This section determines the biaxial strain in the (001) plane at which BaSrHf2O6 (P4/mmm) has a mean nearest-neighbour distance of 2.263 Å, to within 0.001 Å, using PBE calculations in GPAW. Only a fixed set of settings could be run, namely -0.8, 0, +0.8 and +1.6 %.

At +1.6 %, the first calculation yielded 2.271 Å.

It is known that stretching a crystal usually moves its atoms apart. Because the current value was too high, this pointed to 0 % as the next setting, and the run there gave 2.257 Å.

According to a linear estimate, the target lies at about +0.69 %. The run at +0.8 %, as close to this as the settings allow, gave 2.264 Å.

Since this value lies within the tolerance, no further runs were needed, and the search took three runs in total.

The complete sequence of runs is given below.

```
strain (%),mean nearest-neighbour distance (Å)
1.6,2.271
0,2.257
0.8,2.264
```